How to find the strain along [0001] under uniaxial stress that gives Zn (hcp) a wanted mean nearest-neighbour distance

Here we search for the strain along [0001] under uniaxial stress that gives Zn (hcp) a mean nearest-neighbour distance of 2.6215 Å, with a tolerance of 0.0006 Å, by running PBE+D3(BJ) calculations in CP2K 2026.2. Runs are available at -2, -1, 0, +1 and +2 % and at no other settings.

A first calculation at 0 % yields 2.6254 Å. That is too high. With one run we cannot yet tell which way to go, so we try -1 % next and get 2.6285 Å. A straight line through the last two runs reaches the target at about +1.3 %. The nearest available setting is +1 %, which gives 2.6235 Å. A linear estimate from the last two runs points to about +1.8 %. The nearest setting available is +2 %, and there the result is 2.6216 Å. This result is close enough to the target, so the search stops after four runs.